Among 11 crystals of space group P-6m2, we seek one whose mean nearest-neighbour distance is 2.41 Å, to within 0.03 Å. Each candidate is calculated in turn with PBEsol, using VASP 6.6.1. The known values of the mean atomic mass for the candidates are given in the following table.

```
candidate   mean atomic mass (u)
CoRu7                       95.8
Lu2GaInO6                   63.0
SrLa3As3S                   95.1
VMoN2                       43.7
TiMo3N4                     49.0
Mg3Te2Se                    67.8
Cu3AuSn4                   107.8
ScTaInC                     88.2
ZrHf3Nb4N8                  69.4
DyFeNi4                     75.5
CrMo2SiN4                   41.0
```

Earlier results for crystals of space group P-6m2 show that those with a higher mean atomic mass mostly have a larger mean nearest-neighbour distance as well. This guides the choice of the next candidate.

The first candidate is Lu2GaInO6. Its mean nearest-neighbour distance comes out as 2.04 Å. The result falls short of the target. We therefore turn to ScTaInC, whose mean atomic mass is higher at 88.2 u, and obtain 2.42 Å. The result matches the target of 2.41 Å within the tolerance, so this is the crystal we were looking for.